So here's the problem: of 14 films that contain molybdenum, which one has a surface energy of 2.16 J/m², to within 0.09 J/m²? We'll compute the surface energy one candidate at a time, with SevenNet-0 in SevenNet. Each candidate's mean nearest-neighbour distance is already known from earlier calculations, and the table shows them.

```json
[
  {"candidate": "WMo3(010)", "crystal structure": "Cmmm", "film": "8.9 Å", "mean nearest-neighbour distance (Å)": 2.61},
  {"candidate": "CoMo(101)", "crystal structure": "P4/mmm", "film": "12.8 Å", "mean nearest-neighbour distance (Å)": 2.57},
  {"candidate": "MoN(11-20)", "crystal structure": "WC type", "film": "10.1 Å", "mean nearest-neighbour distance (Å)": 2.12},
  {"candidate": "VMo2Si5Ge(010)", "crystal structure": "Cm", "film": "4.5 Å", "mean nearest-neighbour distance (Å)": 2.49},
  {"candidate": "TaNbW2Mo2(010)", "crystal structure": "Amm2", "film": "4.5 Å", "mean nearest-neighbour distance (Å)": 2.61},
  {"candidate": "CrMoC2(10-10)", "crystal structure": "P-3m1", "film": "7.3 Å", "mean nearest-neighbour distance (Å)": 2.03},
  {"candidate": "TaNb3Mo2(11-20)", "crystal structure": "P-3m1", "film": "6.8 Å", "mean nearest-neighbour distance (Å)": 2.71},
  {"candidate": "NiMo(101)", "crystal structure": "P4/mmm", "film": "8.6 Å", "mean nearest-neighbour distance (Å)": 2.52},
  {"candidate": "Nb4WMo5(110)", "crystal structure": "P4/mmm", "film": "6.8 Å", "mean nearest-neighbour distance (Å)": 2.70},
  {"candidate": "MoSO(110)", "crystal structure": "half-Heusler", "film": "9.8 Å", "mean nearest-neighbour distance (Å)": 2.14},
  {"candidate": "Ta2WMo(010)", "crystal structure": "Immm", "film": "6.9 Å", "mean nearest-neighbour distance (Å)": 2.71},
  {"candidate": "HfMoN2(11-20)", "crystal structure": "P-6m2", "film": "5.4 Å", "mean nearest-neighbour distance (Å)": 2.05},
  {"candidate": "TiMo3N2(100)", "crystal structure": "Imm2", "film": "4.2 Å", "mean nearest-neighbour distance (Å)": 2.05},
  {"candidate": "Nb2Mo3(100)", "crystal structure": "C2/m", "film": "13.0 Å", "mean nearest-neighbour distance (Å)": 2.64}
]
```

We can lean on what is known for films that contain molybdenum. There, those with a larger mean nearest-neighbour distance have mostly shown a higher surface energy, and this guides the choice.

So we try Nb2Mo3(100) first, and the surface energy is 2.85 J/m². We're over the target, so the next candidate should have a smaller mean nearest-neighbour distance. VMo2Si5Ge(010) has 2.49 Å, and it comes out at 1.12 J/m². A straight line through the last two results puts the target at a mean nearest-neighbour distance of about 2.58 Å. Of the crystals left, CoMo(101) comes nearest with 2.57 Å, and it gives 2.35 J/m². Fitting a straight line through the last two results gives a mean nearest-neighbour distance near 2.56 Å. We pick NiMo(101), at 2.52 Å, the nearest one left, and get 2.14 J/m². That meets the target of 2.16 J/m² within the tolerance, so this crystal is the answer. The search took four runs.